We look for a crystal with an effective electron mass of 0.8 mₑ, within 0.1 mₑ, among 9 crystals that contain niobium. Candidates are calculated one at a time with vdW-DF2, using SIESTA. The structures used here come from an earlier relaxation with r2SCAN.

Previous calculations provide the minimum direct gap for all candidates, summarised here.

```
candidate,structure,minimum direct gap (eV)
KNaNb2O6,R3,2.373
Nb2S5,C2/c,0.469
Y2TaNbO8,P2,3.742
La2TaNbO8,P2,3.659
K2NbSbO6,Amm2,1.481
Sc2TaNbO8,P2,3.601
NaLiNb2O6,R3,3.302
Sc2TaNbO8,I-4,3.646
Lu2TaNbO8,P2,3.623
```

The selection is guided by a trend seen in earlier results for crystals that contain niobium: a larger minimum direct gap mostly comes with a larger effective electron mass.

We start with NaLiNb2O6, which gives 1.4 mₑ.

The result is above the target. We therefore move to a crystal with a smaller minimum direct gap, namely KNaNb2O6 (2.373 eV), which gives 0.8 mₑ.

With this result, the search for a crystal near 0.8 mₑ is complete.